## Finding the pressure at which HgI (I4/mmm) has the wanted minimum direct gap

The question for HgI (I4/mmm) is at which pressure its minimum direct gap reaches 1.77 eV, within 0.01 eV. We answer it with LDA (VWN) calculations in FLEUR. The crystal structures were relaxed beforehand with HSE06+D3, a different method from the one used for these values. The setup allows runs at 0, 0.5, 1 and 2 GPa only, and nothing in between.

The first run, at 0.5 GPa, gives 1.83 eV. This is too high. A single run says nothing about which way the value moves, so we tried 0 GPa as well and got 1.91 eV.

From a linear estimate through the last two points, the target lies near 0.88 GPa. We ran the closest available setting, 1 GPa, and obtained 1.77 eV. That result falls inside the tolerance, and the search ends after three runs.